Among 10 sheets that contain antimony, we look for one whose ionisation energy lies within 0.03 eV of 5.44 eV. The calculations use GPAW at the r2SCAN+D3(BJ) level, one candidate at a time. The band gap of each candidate is known from earlier calculations and is listed below.

| candidate | form | band gap (eV) |
|---|---|---|
| Sb2TeSe2 | parallel, Se over Te | 0.742 |
| BiSb3Te2Se4 | single layer | 1.129 |
| Sb2Te2Se | single layer | 0.860 |
| SiSbTe3 | single layer | 1.329 |
| Sb2S3 | 2 layers | 1.555 |
| BiSb3Te6 | 2 layers | 0.675 |
| BiSb5Te9 | single layer | 0.936 |
| Sb2S2O | single layer | 2.240 |
| SbI3 | single layer | 2.459 |
| BiSbTeSe2 | 2 layers | 0.919 |

The search draws on a trend seen in earlier results for sheets that contain antimony, where a larger band gap mostly comes with a higher ionisation energy.

For the first candidate, BiSb3Te6, the result is 4.94 eV.

Since the value is too low, SiSbTe3 is tried next because of its larger band gap of 1.329 eV. Its result is 5.12 eV.

The result lies below the target. We therefore move to a larger band gap and try Sb2S3 (1.555 eV), which gives 5.62 eV.

After three runs, the workflow stops without finding a suitable crystal. The rule that guided the search, taken together with the values obtained, places the required band gap between 1.329 eV and 1.555 eV. No untried candidate lies within that interval. The nearest value came from Sb2S3, with 5.62 eV.